## Co3PtRh (R3m): finding the biaxial strain in the (0001) plane that gives a chosen volume per atom

Which biaxial strain in the (0001) plane brings the volume per atom of Co3PtRh (R3m) to 13.090 Å³, within 0.020 Å³? Calculations with MACE-MPA-0, carried out in MACE, settle this. The available runs are limited to -0.8, 0, +0.8 and +1.6 %.

At 0 %, the calculation yields 12.943 Å³. The value so far is too low. It is known that stretching a crystal usually gives it more volume. The next setting is therefore +0.8 %, on the side this points to. It gives 13.078 Å³. The result falls within the tolerance around the target. The search is complete after two runs.